**Matching a desired maximum instantaneous d-shell moment across crystals of space group Cm that contain nitrogen**

Among 9 crystals of space group Cm that contain nitrogen, we searched for one with a maximum instantaneous d-shell moment of 1.73 μB, within 0.01 μB, calculating one candidate at a time with w2dynamics at the PBEsol+DMFT level. The geometries were taken from earlier relaxations performed with r2SCAN. The calculations assume a paramagnet at 600 K.

The maximum lasting d-shell moment of each candidate is known from earlier calculations and is listed in the following table.

| candidate | max. lasting moment of a d shell (μB) |
|---|---|
| Nb2V2N5 | 0.395 |
| NbW2CN2 | 0.015 |
| Hf2NbVN4 | 0.437 |
| Ta3NbN5 | 0.041 |
| VSb3N5 | 0.044 |
| Ta3VN5 | 0.666 |
| Nb3VN5 | 0.589 |
| VW3N5 | 0.524 |
| TiW2CN2 | 0.000 |

Among crystals of space group Cm that contain nitrogen, a larger maximum lasting d-shell moment has mostly gone with a larger maximum instantaneous d-shell moment in earlier results, and the choice of candidates is guided by this. Calculated first, TiW2CN2 has a maximum instantaneous d-shell moment of 1.45 μB. Being too low, this led us to a candidate with a larger maximum lasting d-shell moment, namely Nb3VN5 (0.589 μB), for which the calculation gives 1.80 μB. On a linear estimate from the two most recent results, the target corresponds to a maximum lasting d-shell moment near 0.471 μB. The closest remaining candidate is Hf2NbVN4, at 0.437 μB. Its result is 1.77 μB. Being too high, this led us to a candidate with a smaller maximum lasting d-shell moment, namely Nb2V2N5 (0.395 μB), for which the calculation gives 1.73 μB. As this value agrees with 1.73 μB within the tolerance, this is the crystal sought, and the search ends here.